Following the maximum atomic spin moment of FeCoNi (Amm2) as the biaxial strain in the (001) plane changes, up to the target value

We want the biaxial strain in the (001) plane at which FeCoNi (Amm2) has a maximum atomic spin moment of 2.504 μB, give or take 0.010 μB. To find it we run PBEsol calculations with VASP. What we have to work with is a fixed set of settings, namely -3, -1.5, 0, +1.5 and +3 %.

Beginning at 0 %, the result is 2.382 μB.

That's below the target. Since one run can't tell us the direction, we add a run at +3 %, which gives 2.500 μB.

That does it: at +3 % we get 2.500 μB, which meets the target of 2.504 μB, after two runs.